Among 15 crystals of space group P6_3/mmc, we seek one whose Young's modulus is 161.1 GPa within 4.0 GPa, calculating candidates one by one with LDA in CP2K. For each candidate the mean nearest-neighbour distance has been computed before, and the results are set out here.

| candidate | mean nearest-neighbour distance (Å) |
|---|---|
| MoSe2 | 2.5108 |
| InTe | 2.7858 |
| MoS2 | 2.3855 |
| InSe | 2.6280 |
| Ag | 2.8473 |
| InS | 2.5034 |
| MoTe2 | 2.7085 |
| CsHgSb | 3.1741 |
| Si | 2.3289 |
| AlInS3 | 2.3972 |
| KHgSb | 3.0606 |
| InTlS2 | 2.7444 |
| Ge | 2.4159 |
| YAgO2 | 2.0778 |
| Sn | 2.7725 |

The choice is guided by earlier results for crystals of space group P6_3/mmc, in which the Young's modulus is mostly lower where the mean nearest-neighbour distance is larger.

First in line is KHgSb, with a calculated Young's modulus of 41.4 GPa. Being too low, the result points towards a smaller mean nearest-neighbour distance. The choice falls on Si (2.3289 Å), which gives 158.4 GPa. After two runs, Si is found to meet the target of 161.1 GPa, with 158.4 GPa.